Using HSE06 in VASP, we calculate the band gap of 10 crystals of space group Pm that contain tellurium, one at a time, until we find one at 0.81 eV within 0.09 eV. For the geometry, we relied on structures that had already been relaxed with PBEsol. For every candidate, the mean atomic mass is known in advance and listed below.

```
candidate,mean atomic mass (u)
Mg3ZnCdTe5,88.87
Zn2Cd2TeSe3,90.01
Cd4TeSeS2,90.04
ZnSnTeSe,97.67
In4Te3S,109.27
Bi5As3Te6,145.38
MgCd3Te4,108.99
ZnCd3Te2SeS,96.11
Na2TeH2O,31.93
PtSn3Te2Se3S3,94.96
```

Earlier results for crystals of space group Pm that contain tellurium show that those with a higher mean atomic mass mostly have a smaller band gap. We use this to guide the choice among the candidates.

Our first calculation is for PtSn3Te2Se3S3, with a result of 0.00 eV. The value lies below the target, so we turn to Mg3ZnCdTe5, whose mean atomic mass of 88.87 u is lower. It comes out at 2.34 eV. That is too high, so next we take a crystal with a higher mean atomic mass: Cd4TeSeS2, whose mean atomic mass is 90.04 u. It gives 1.14 eV. After three runs, we have to stop here. The results and the search rule point to a mean atomic mass somewhere from 90.04 u to 94.96 u, and no candidate we have not yet tried lies in that window. The nearest we came was Cd4TeSeS2's value of 1.14 eV.